# The effective electron mass of crystals that contain selenium compared with a target value

Among 14 crystals that contain selenium, the question is which has an effective electron mass of 0.162 mₑ, within 0.040 mₑ. To answer it, candidates are calculated in turn with r2SCAN in the unnamed plane-wave code. Previous calculations provide the minimum direct gap of each candidate. They are listed in the table below.

| candidate | minimum direct gap (eV) |
|---|---|
| Hg6TeSe3S2 (P2) | 0.91 |
| Zn2SeS (P-4m2) | 2.17 |
| Li2Al2SeS3 (C2) | 3.84 |
| Al2Cu2SeS3 (C2) | 2.02 |
| Zn2AlAgSe4 (I-42m) | 1.66 |
| ZnCdSe2 (P-4m2) | 1.30 |
| Ge4Se7S (C2) | 2.32 |
| Cd5HgSe3S3 (P3m1) | 0.60 |
| NaLiGa2Se4 (C222_1) | 2.43 |
| ZnCd5Te4Se2 (P3m1) | 0.75 |
| InCu2BSe4 (I-4) | 0.96 |
| SiSe2 (C222_1) | 2.31 |
| MgInAsSe (R3m) | 1.03 |
| RbYSeO (Pmm2) | 1.20 |

For crystals that contain selenium, previous results suggest a simple guide: where the minimum direct gap is larger, the effective electron mass is mostly larger as well. The candidates are picked with this in mind. For Li2Al2SeS3, the first candidate, the calculated effective electron mass is 0.421 mₑ. Because this is too high, we try NaLiGa2Se4, which has a smaller minimum direct gap (2.43 eV), and obtain 0.294 mₑ. A linear estimate through the last two results gives a minimum direct gap of about 0.96 eV. Next is InCu2BSe4, with 0.96 eV, the closest among the remaining candidates. The result is 0.114 mₑ. A straight line through the last two results puts the target at a minimum direct gap of about 1.35 eV. Of the candidates left, ZnCdSe2 comes nearest (1.30 eV), and it gives 0.109 mₑ. With ZnCdSe2 the value moved away from the target. The minimum direct gap is a useful guide but not a complete one, so we continue. Since the result lies below the target, we turn to a crystal with a larger minimum direct gap. This is Zn2AlAgSe4, at 1.66 eV, and it gives 0.142 mₑ. This crystal meets the target of 0.162 mₑ, and the search stops after five runs.